Searching among films that contain oxygen for a chosen electron affinity

Which of 11 films that contain oxygen has an electron affinity of 4.94 eV, to within 0.10 eV? To find out, the electron affinity is calculated for one candidate at a time with PBEsol in the unnamed plane-wave code.

For each candidate, the band gap has already been calculated. Those values are as follows.

| candidate | crystal structure | film | band gap (eV) |
|---|---|---|---|
| SiGeO4(100) | Pmn2_1 | 7.0 Å | 1.13 |
| BaCaCu2O3(100) | – | 13 Å, Ca at the surface | 1.47 |
| HfO2(110) | – | 11 Å, O at the surface | 3.88 |
| CdHClO(11-20) | P6_3mc | 9.1 Å | 2.92 |
| KSbO3(10-11) | R-3 | 18.2 Å | 2.51 |
| GaCuO2(100) | Pna2_1 | 10.7 Å | 0.24 |
| Ga2O3(100) | Pbcn | 11.0 Å | 2.26 |
| HfCdO3(11-20) | R3c | 11.0 Å | 2.28 |
| VTlO3(010) | Pbcm | 5.5 Å | 3.10 |
| Sr2GaSbO6(100) | I4/m | 11.0 Å | 1.08 |
| AlIn2Cu3O6(010) | C2/m | 4.7 Å | 0.33 |

Looking at earlier results for films that contain oxygen, a larger band gap generally comes with a smaller electron affinity. This trend, limited to films that contain oxygen, shapes the search.

The search opens with VTlO3(010), and the result is 4.01 eV. The result falls short, pointing to a crystal with a smaller band gap. We take Ga2O3(100), at 2.26 eV, and obtain 4.35 eV. From the last two results, the linear estimate is a band gap of about 0.80 eV. Sr2GaSbO6(100) comes nearest among those not yet tried, with 1.08 eV, and gives 4.98 eV. With that result, the search has found its crystal, after three runs.